# The strain along [0001] under uniaxial stress at which GeSn3Se4 (R3m) has the wanted mean nearest-neighbour distance

Goal: find the strain along [0001] under uniaxial stress at which GeSn3Se4 (R3m) has a mean nearest-neighbour distance of 2.7257 Å (±0.0005 Å). All runs used r2SCAN in VASP. Runs are only available at -0.5, 0, +0.5 and +1 %.

A first run at 0 % gives 2.7302 Å. Too high, but one run can't show which way to move. A second run at +1 %: 2.7254 Å. Close enough to 2.7257 Å, so that ends the search after two runs. Between the runs, exactly 2.7257 Å corresponds to about +0.938 % by interpolation.